It is to be found which of 15 crystals that contain magnesium reaches a maximum zone-centre phonon frequency without LO shift of 537 cm⁻¹ to within 20 cm⁻¹. For this, PBE+D3(BJ) calculations in VASP 6.6.1 are run on one candidate at a time.

Below, the candidates are listed together with their volume per atom, known from earlier calculations.

\begin{tabular}{lrr}
\hline
candidate & structure & volume per atom (Å³) \\
\hline
MgHgS2 & P3m1 & 24.0 \\
MgAlSi & P4/nmm & 17.3 \\
Mg2PBr & R3m & 26.5 \\
Mg2AsCl & R3m & 25.5 \\
MgSn3O4 & Cm & 15.8 \\
MgZnO2 & Pmma & 11.3 \\
MgSnS2 & I4mm & 21.1 \\
Mg2Si & antifluorite & 20.5 \\
Mg2Sn & antifluorite & 25.3 \\
MgSnO2 & I4mm & 17.0 \\
Mg2SbS2 & P6\_3/mmc & 23.0 \\
MgPbO2 & P4mm & 16.8 \\
MgZnH4O4 & C2/m & 8.0 \\
MgI2 & R-3m & 33.6 \\
MgGeN2 & P3m1 & 12.0 \\
\hline
\end{tabular}

Earlier results for crystals that contain magnesium show that those with a larger volume per atom mostly have a lower maximum zone-centre phonon frequency without LO shift. This trend is used to guide the choice of candidates. A first calculation was made for MgAlSi, giving 379 cm⁻¹. Since the result was too low, MgSn3O4 was chosen next for its smaller volume per atom of 15.8 Å³. A value of 565 cm⁻¹ was obtained. That is too high, so the next candidate should have a larger volume per atom: MgPbO2, with a volume per atom of 16.8 Å³. It gives 552 cm⁻¹. The result matches the target, 537 cm⁻¹, and this crystal is accepted. The search is completed after three runs.